We look for the biaxial strain in the (100) plane at which ZrHfAs4 (Pmn2_1) has a density of 8.85 g/cm³, within 0.03 g/cm³, and run LDA calculations in VASP to find it. A run is possible at -3, -1.5, 0, +1.5 and +3 %, and at no setting in between or beyond.

A first run at 0 % returns 8.69 g/cm³.

The value so far is too low. Since stretching a crystal usually lowers its density, the search moves to -1.5 %, which gives 8.84 g/cm³. At -1.5 %, with 8.84 g/cm³, the search reaches its target of 8.85 g/cm³. It takes two runs.